This section identifies which of 11 crystals of four elements has a band gap of 2.678 eV, within 0.070 eV. The band gap is calculated for one candidate at a time with AM05 in Elk 10.4.9. All structures had been relaxed with r2SCAN prior to the calculations reported here. For each candidate, the mean atomic mass is available in advance:

<table>
<tr><th>candidate</th><th>structure</th><th>mean atomic mass (u)</th></tr>
<tr><td>Al3GaSb2As2</td><td>Cmm2</td><td>68</td></tr>
<tr><td>InCuPdBi</td><td>P3m1</td><td>123</td></tr>
<tr><td>CdHgSn2Se2</td><td>Pccm</td><td>118</td></tr>
<tr><td>LaAl2SbO6</td><td>P4/mmm</td><td>41</td></tr>
<tr><td>CdSnTeSe</td><td>P4/mmm</td><td>109</td></tr>
<tr><td>Mg2AlAgSe4</td><td>I-42m</td><td>62</td></tr>
<tr><td>Mg2Hg2SeS3</td><td>P3m1</td><td>78</td></tr>
<tr><td>AlInSbAs</td><td>P3m1</td><td>85</td></tr>
<tr><td>BaTiSO2</td><td>P4/mmm</td><td>50</td></tr>
<tr><td>ZnCdSeS</td><td>Pmm2</td><td>72</td></tr>
<tr><td>TaRe2WP4</td><td>Amm2</td><td>108</td></tr>
</table>

In earlier work on crystals of four elements, crystals with a higher mean atomic mass were mostly found to have a smaller band gap. The search uses this tendency to select candidates. The initial calculation, for InCuPdBi, yields 0.000 eV. Since the result is too low, LaAl2SbO6 is chosen next for its lower mean atomic mass (41 u). Its calculation yields 2.653 eV. The result matches the target of 2.678 eV within the tolerance, so this is the crystal that was looked for.